# Finding the pressure that gives Ag (fcc) its target mean nearest-neighbour distance

This memo tracks a search: for Ag (fcc), what pressure brings the mean nearest-neighbour distance to 2.8749 Å within 0.0020 Å? Each run uses r2SCAN in the unnamed plane-wave code. We can run the calculations at 0, 1.5, 3 and 4.5 GPa and at no other settings.

Our first run is at 0 GPa. It comes out at 2.9016 Å. So far the result is too high. We know that pressure usually brings the atoms closer together, so that points to 3 GPa as the next setting. It gives 2.8752 Å. This one is within tolerance. 3 GPa gives 2.8752 Å against a target of 2.8749 Å, found in two runs.